Looking for an electron affinity of 2.195 eV within 0.070 eV among 12 films that contain aluminium, calculating one candidate at a time with PBE in CP2K 2026.2. Before these calculations, all structures had been relaxed with PBEsol. From earlier calculations we already know the band gap for every candidate. Here they are:

```
candidate,crystal structure,film,band gap (eV)
Sc2AlIn2N5(100),–,"9 Å, Al at the surface",0.23
ScAlN2(10-10),R-3m,3.5 Å,1.66
Al2PN(11-20),R3m,10.3 Å,0.79
GaAlSb2(11-20),P3m1,6.5 Å,0.40
Al5As3P2(010),Cm,4.0 Å,2.06
Sc2Al3InN6(10-10),P31m,9.8 Å,2.12
AlGaB2N4(010),Cm,4.2 Å,1.53
Al3Ga2As3P2(11-20),R3m,7.9 Å,1.15
AlAgS2(11-20),P3m1,15.7 Å,1.59
TiAlBi2O6(11-20),R-3,11.1 Å,1.10
Al2Ga3Sb4P(100),Imm2,8.5 Å,0.40
AlGaIn2O6(11-20),R-3,5.3 Å,1.55
```

Among films that contain aluminium, a larger band gap mostly goes with a smaller electron affinity in earlier results. We use that to guide the choice. AlAgS2(11-20) goes first and gives 4.274 eV. Too high, so we chose Sc2Al3InN6(10-10), with a larger band gap of 2.12 eV. It gives 2.227 eV. This one fits 2.195 eV within the tolerance, so the search ends here after two runs.